At which share of Te replaced by Se does the lattice parameter c of WSnTe4 (Imma) reach 11.555 Å, within 0.050 Å? I ran PET-OMAD-S calculations in UPET 0.3.1 to find out. Calculations were possible at 0, 50, 75 and 100 %, and at no other settings.

Starting at 50 % gives 11.395 Å. Below target. To see which way to go, the next run is at 100 %, with 10.861 Å.

Moving away from the target means turning back. At 0 % the result is 11.651 Å. The target of 11.555 Å lies between the results for 0 % and 50 %, which are neighbouring settings, but neither result is within the tolerance. The closest is 0 %, with 11.651 Å. A straight line between the two results reaches the target at about 19 %.